Which of 11 films with (0001) faces has an electron affinity of 3.0 eV, to within 0.1 eV? We calculate the electron affinity one candidate at a time with r2SCAN in VASP. The table below lists the band gap of each candidate, taken from earlier calculations.

| candidate | crystal structure | film | band gap (eV) |
|---|---|---|---|
| SnO2(0001) | P3_221 | 6.3 Å | 1.850 |
| Na3Sb(0001) | P6_3/mmc | 19.1 Å | 1.009 |
| ScInO3(0001) | R-3 | 4.8 Å | 2.569 |
| La2O3(0001) | P-3m1 | 12.1 Å | 4.465 |
| Sn(0001) | P6_3/mmc | 15.1 Å, H-capped | 0.167 |
| LuInO3(0001) | R-3 | 9.8 Å | 2.590 |
| Pr2O3(0001) | P-3m1 | 5.9 Å | 0.501 |
| TiZnO3(0001) | R-3 | 13.8 Å | 3.553 |
| BaMo3Te3(0001) | P6_3/m | 4.6 Å | 1.131 |
| BeF2(0001) | P3_121 | 7.0 Å | 8.050 |
| MgTiO3(0001) | R-3 | 4.6 Å | 3.966 |

Earlier results for films with (0001) faces show that those with a larger band gap mostly have a smaller electron affinity. This guides the choice of candidates.

First we calculate MgTiO3(0001) and obtain 1.2 eV. We need a higher value, so we choose BaMo3Te3(0001) with its smaller band gap of 1.131 eV. It gives 3.7 eV. A straight line through the last two points reaches the target at a band gap near 1.925 eV. The best match left is SnO2(0001), with a band gap of 1.850 eV, which gives 6.2 eV. The rule of thumb fails for SnO2(0001), whose result lies further from the target. So the band gap is only part of the story, and we go on. We need a lower value, so we choose TiZnO3(0001) with its larger band gap of 3.553 eV. It gives 3.0 eV. So this is the crystal that matches the target of 3.0 eV, and the search ends.